For Y3Sc2InN6 (P2/m), the aim is a band gap of 0.410 eV, within 0.006 eV, and the strain along [100] under uniaxial stress needed for it is sought through calculations with PBEsol in VASP. Runs could be performed at -1.5, -0.75, 0, +0.75 and +1.5 % and at no other settings.

The first run, at +0.75 %, gives 0.511 eV.
The value exceeds the target, and with only one run the direction is unknown. A second run at +1.5 % gives 0.528 eV.
Turning in the other direction, a run at −0.75 % gives 0.447 eV.
By a linear estimate from the last two runs, the target lies at about −1.78 %. At −1.5 %, the nearest setting available, the value is 0.412 eV.
Since this is within the tolerance of the target value, the search was complete after four runs.